The aim is to identify which of 8 crystals that contain germanium has a minimum direct gap of 6.06 eV, within 0.10 eV. The minimum direct gap is calculated for one candidate at a time with PBEsol in the unnamed code. The mean atomic mass of each candidate is already known and is listed below.

\begin{tabular}{lrr}
\hline
candidate & structure & mean atomic mass (u) \\
\hline
GeF4 & I-43m & 29.7 \\
BaAg2GeS4 & I-42m & 69.2 \\
Ge2Sb2Te5 & P-3m1 & 114.1 \\
ZnGeO3 & R-3 & 37.2 \\
GeSe & GeS type & 75.8 \\
Mg2Ge & antifluorite & 40.4 \\
ZnGeP2 & chalcopyrite & 50.0 \\
RbGeBr3 & P2\_1/m & 79.6 \\
\hline
\end{tabular}

In earlier results for crystals that contain germanium, the mean atomic mass and the minimum direct gap mostly move in opposite directions: a higher mean atomic mass goes with a smaller minimum direct gap. This trend is used in selecting the next candidate. The search begins with Mg2Ge, giving 1.03 eV. To bring the value up, the next pick had a lower mean atomic mass. It was GeF4, whose mean atomic mass was 29.7 u, and the result was 6.06 eV. The result lies within the tolerance, and the crystal is taken as the one that was looked for.